A wanted minimum direct gap among films that contain nitrogen

For 9 films that contain nitrogen, a minimum direct gap of 0.9 eV is sought, within 0.1 eV. One candidate at a time is calculated, using PBEsol in the unnamed code.

Earlier work provides mean nearest-neighbour distance for each candidate, as listed in the following table.

```
candidate           crystal structure    film  mean nearest-neighbour distance (Å)
GaN(11-20)                   wurtzite   4.8 Å                                1.871
SiGeN2O(100)                     P2_1  19.2 Å                                1.690
Mg3N2(10-10)                 P6_3/mmc   6.0 Å                                2.035
Sc2AlInN4(010)                     Cm   6.3 Å                                1.998
ScAlN2(110)                    P4/mmm   6.4 Å                                2.062
NaLi2Sc3N3Cl3(010)                 Cm  10.0 Å                                2.169
MgSiN2(11-20)                    P3m1  10.8 Å                                1.770
Ba2ZnAsN(010)                  P2_1/m   4.1 Å                                2.173
Hf2CN4(10-11)                   P-3m1   8.5 Å                                1.705
```

Earlier results for films that contain nitrogen show that those with a larger mean nearest-neighbour distance mostly have a smaller minimum direct gap. This is used to guide the choice.

For SiGeN2O(100), taken first, a minimum direct gap of 3.2 eV is found. The value is too high. The next candidate, NaLi2Sc3N3Cl3(010), has a larger mean nearest-neighbour distance (2.169 Å). For it, 2.5 eV is obtained. This is too high. So a crystal with a larger mean nearest-neighbour distance is taken next: Ba2ZnAsN(010), with 2.173 Å. It gives 0.9 eV. This is the crystal that was looked for, and the search ends.